For SrBi2O6 (P-31m) we seek the biaxial strain in the (10-10) plane that brings its volume per atom to 16.16 Å³, allowing a tolerance of 0.04 Å³. The calculations are run with SCAN+rVV10 in VASP. The settings at which a run can be made are 0, +1.5, +3 and +4.5 %, and none besides.

A first calculation at 0 % yields 15.89 Å³. It is known that stretching a crystal usually gives it more volume. With the present result too low, that points us towards +3 %, and the calculation there gives 16.47 Å³. From a linear estimate, about +1.4 % should hit the target. The closest available setting is +1.5 %, and its result is 16.17 Å³. This meets the target of 16.16 Å³ within the tolerance, and the search ends after three runs.